# Matching a target band gap within a set of crystals that contain zinc

Using CP2K 2026.2 with PBE, we go through 11 crystals that contain zinc, one at a time, to find a band gap of 0.492 eV within 0.090 eV. Structural relaxation was done in a separate step with PBEsol, ahead of these calculations. The candidates and their mean atomic mass, which is known in advance, are as follows.

\begin{tabular}{lrr}
\hline
candidate & structure & mean atomic mass (u) \\
\hline
Zn3In2Pt3 & Pmm2 & 126.38 \\
ScZnAuO4 & R3m & 53.04 \\
ZnSn2O5 & Cmcm & 47.85 \\
BaZnAsF & P4/nmm & 74.16 \\
Mg3Zn3Se2S4 & R3 & 46.27 \\
Zn2InAgSe4 & I-42m & 83.67 \\
MgZnPt & Imma & 94.92 \\
MgZn7S8 & Pm & 46.15 \\
MgZn4Cd3O8 & Pm & 46.94 \\
Zn3Ag3GeSn & Pm & 88.89 \\
Cs4ZnCl6 & Im-3m & 73.61 \\
\hline
\end{tabular}

Earlier results for crystals that contain zinc show that those with a higher mean atomic mass mostly have a smaller band gap. We use this to guide the choice. First up is Zn3Ag3GeSn. Its band gap is 0.000 eV. Since the result is below the target, we pick a crystal with a lower mean atomic mass, namely Zn2InAgSe4 (83.67 u). It gives 0.497 eV. That lies close enough to 0.492 eV, so this is the crystal the search was meant to find.